# Crystals that contain selenium selected by their density

We ask which of 9 crystals that contain selenium has a density of 4.9 g/cm³, within 0.2 g/cm³. The density is calculated with PBE+D3 in CP2K, one candidate at a time.

For every candidate, the mean atomic mass is known in advance and is given in the following table.

| candidate | structure | mean atomic mass (u) |
|---|---|---|
| Bi4TeSe5 | C2/m | 136 |
| Al2SeS | R3m | 41 |
| TeSe3 | Im-3m | 91 |
| K5NaSe3 | P-62m | 51 |
| HgCdSe2 | P3m1 | 118 |
| GaInSe3 | P6_3/mmc | 84 |
| Bi3SbTe3SeS2 | Cm | 127 |
| BaAg2Se2 | I4/mmm | 102 |
| K5LiSe3 | P-62m | 49 |

Earlier results for crystals that contain selenium show that those with a higher mean atomic mass mostly have a higher density. This trend guides the choice among the candidates.

Starting with BaAg2Se2, we obtain a density of 6.9 g/cm³. This is too high, so a crystal with a lower mean atomic mass is chosen next: GaInSe3, with a mean atomic mass of 84 u. It gives 5.5 g/cm³. Being above the target, this result leads us to K5NaSe3, which has a lower mean atomic mass of 51 u. The calculation returns 2.3 g/cm³. After three runs, the search closes without finding the crystal it was looking for. Judging from the results and the guiding rule, that crystal should have a mean atomic mass somewhere between 51 u and 84 u, yet no remaining candidate lies in this interval. The nearest value obtained was 5.5 g/cm³, for GaInSe3.